At what pressure does CdF2 (fluorite) reach a minimum direct gap of 3.58 eV, to within 0.01 eV? Calculations with WC in SIESTA answer this. The set of possible runs is fixed: 0, 3, 6, 9 and 12 GPa.

The search begins with a run at 0 GPa, giving 3.53 eV. The first run used the setting at one end of the range, and its value came out too low. That leaves only the settings on one side, so 6 GPa is tried next. It gives 3.62 eV.

From a straight line through the last two runs, the target should lie near 3.3 GPa. A run at 3 GPa, the nearest setting on offer, gives 3.58 eV. The result lies within the tolerance, which ends the search after three runs.